The strain along [111] under uniaxial stress that gives HfNF (half-Heusler) a chosen volume per atom

The target is a volume per atom of 11.592 Å³ for HfNF (half-Heusler), within 0.004 Å³. The setting to vary is strain along [111] under uniaxial stress. Each run uses PBE in SIESTA 5.4.2. The settings at which a calculation may be performed are restricted to -3.6, -2.4, -1.2 and 0 %.

Start at 0 %. The result is 11.631 Å³.
So far the result was too high. It is known that stretching a crystal usually gives it more volume. That pointed to -1.2 % as the next setting. The run gave 11.592 Å³.
This is within the tolerance. The search ends here.